At which biaxial strain in the (0001) plane does the volume per atom of Co3RuSi8 (R-3m) come to 12.876 Å³, within 0.020 Å³? Runs with PBEsol in VASP 6.6.1 were made to find out. No runs were possible between or beyond the listed settings, which were -1.2, 0, +1.2 and +2.4 %.

The run at +1.2 % came first and gave 13.219 Å³. The result up to this point was too high, and stretching a crystal usually gives it more volume. The search therefore went on with 0 %, which gave 13.047 Å³. The last two runs, joined by a straight line, met the target near −1.2 %. The next run used −1.2 %, as near as was available, and gave 12.862 Å³. This was close enough to 12.876 Å³, and the search was closed after three runs.